Using LAMMPS with Vashishta, runs at several values of the biaxial strain in the (0001) plane are made until the density of SiO2 (P6_422) is within 0.01 g/cm³ of 2.54 g/cm³. Runs are available only at the following settings: -1.6, -0.8, 0, +0.8 and +1.6 %.

Starting at 0 %, the calculation gives 2.49 g/cm³.

Going to -0.8 % is the natural next step, because the value is too low and stretching a crystal usually lowers its density. The run at -0.8 % gives 2.52 g/cm³.

A linear estimate based on the last two runs suggests -1.33 %. Since -1.6 % is the nearest setting available, that is where the next run goes. It gives 2.54 g/cm³.

That falls within the tolerance, which completes the search in three runs.